### Finding the right pressure for a chosen density in Ge3SnTe2S2 (P4/mmm)

We want the pressure at which Ge3SnTe2S2 (P4/mmm) has a density of 5.78 g/cm³, to within 0.01 g/cm³, and we find it with PET-OMAD-S calculations in UPET. The possible settings are 0, 0.5, 1, 1.5 and 2 GPa. Runs at other values are not an option.

The first run, at 0 GPa, gives 5.65 g/cm³. Physics gives a clear hint here, since pressure raises the density. As the value so far is too low, the next step is 0.5 GPa, which yields 5.69 g/cm³. The last two runs, joined by a straight line, reach the target at roughly 1.62 GPa. So the next run is at 1.5 GPa, the nearest setting available, giving 5.78 g/cm³. With this result inside the tolerance, the search is complete after three runs.